At which biaxial strain in the (001) plane does the band gap of YSc2In2N5 (Imm2) reach 1.237 eV, within 0.002 eV? Calculations with PBEsol in the unnamed plane-wave code answer this. The runs are limited to -0.8, 0, +0.8 and +1.6 %.

We start at 0 %. The result is 1.185 eV. The value is below the target. The direction is not yet known, so a second run follows at +1.6 %. It gives 1.238 eV. This result meets the target. The search stops after two runs. Between the runs, the interpolated setting for exactly 1.237 eV is about +1.570 %.